To identify which of 10 films that contain tungsten reaches an ionisation energy of 3.803 eV, within 0.100 eV, the candidates are calculated in turn with PBEsol in VASP. Values of the band gap, obtained in earlier calculations, are given for each candidate in the following table.

| candidate | crystal structure | film | band gap (eV) |
|---|---|---|---|
| Sr2MgWO6(100) | I4/m | 11.1 Å | 1.9 |
| WPbO4(001) | I4_1/a | 6.0 Å | 2.6 |
| AlWN2(11-20) | P3m1 | 5.9 Å | 0.3 |
| WSiO4(110) | I4_1md | 4.3 Å | 0.6 |
| WPbS4(001) | I4_1/a | 3.9 Å | 1.1 |
| MgWO4(110) | I4_1/amd | 9.5 Å | 3.9 |
| SrWO4(001) | I4_1/a | 8.9 Å | 4.4 |
| IrWO4(100) | P-42_1m | 9.2 Å | 0.2 |
| MnWO4(001) | P2/c | 7.5 Å | 0.7 |
| Hf3W2O10(001) | – | 8 Å, W at the surface | 0.1 |

For films that contain tungsten, a larger band gap has mostly been found together with a higher ionisation energy. The next candidate is chosen on this basis. An ionisation energy of 6.108 eV is obtained for the first candidate, WPbO4(001). The value lies above the target. The next candidate, IrWO4(100), has a smaller band gap (0.2 eV) and yields 5.368 eV. Since the target has been exceeded, Hf3W2O10(001) is chosen for its smaller band gap of 0.1 eV, and it gives 3.773 eV. This crystal matches the target of 3.803 eV, and the search is stopped.